## ScAlN2 (C2/m): the biaxial strain in the (001) plane that gives a chosen volume per atom

Calculations with CHGNet 0.3.0 in the chgnet package are used to find the biaxial strain in the (001) plane that brings the volume per atom of ScAlN2 (C2/m) to 10.25 Å³, within 0.02 Å³. Calculations can be done at 0, +1, +2 and +3 % and at no other setting.

A first calculation at 0 % yields 10.01 Å³. It is known that stretching a crystal usually gives it more volume. With the current value too low, the search continues at +1 %, which yields 10.13 Å³.

By a linear estimate from the last two runs, the target lies at about +2.0 %. The next run is at +2 %, the nearest available setting, and gives 10.26 Å³. This is within the tolerance, and the search ends.

Every run described above is included in the table below, which keeps the order in which the runs were made.

| strain (%) | volume per atom (Å³) |
|---|---|
| 0 | 10.01 |
| 1 | 10.13 |
| 2 | 10.26 |